## Screening crystals with the cubic perovskite structure by their mean nearest-neighbour distance

The target is a mean nearest-neighbour distance of 2.2751 Å, with a tolerance of 0.0020 Å. There are 8 crystals with the cubic perovskite structure to choose from. We calculate them one at a time, with revPBE in GPAW. Here are the candidates with their mean atomic mass. These values are known in advance.

```json
[
  {"candidate": "BaSnO3", "mean atomic mass (u)": 60.8},
  {"candidate": "MgZrO3", "mean atomic mass (u)": 32.7},
  {"candidate": "PbZrO3", "mean atomic mass (u)": 69.3},
  {"candidate": "CaZrO3", "mean atomic mass (u)": 35.9},
  {"candidate": "SrZrO3", "mean atomic mass (u)": 45.4},
  {"candidate": "BaZrO3", "mean atomic mass (u)": 55.3},
  {"candidate": "BaTiO3", "mean atomic mass (u)": 46.6},
  {"candidate": "BaNbO3", "mean atomic mass (u)": 55.6}
]
```

For crystals with the cubic perovskite structure, a higher mean atomic mass mostly goes with a larger mean nearest-neighbour distance. Earlier results show this. It helps us pick the next candidate.

1. Let us begin with SrZrO3. Its mean nearest-neighbour distance is 2.2680 Å.
2. The target is higher than this. We move to a crystal with a higher mean atomic mass. That is BaTiO3, at 46.6 u. The result is 2.1955 Å.
3. The result for BaTiO3 is a surprise. It lies further from the target, although the mean atomic mass suggested otherwise. The mean atomic mass is not the only factor. The search continues. The next candidate is BaSnO3, selected for its higher mean atomic mass of 60.8 u, since the previous value was too low. Its result is 2.2755 Å.

This is the crystal we were looking for. The search stops here.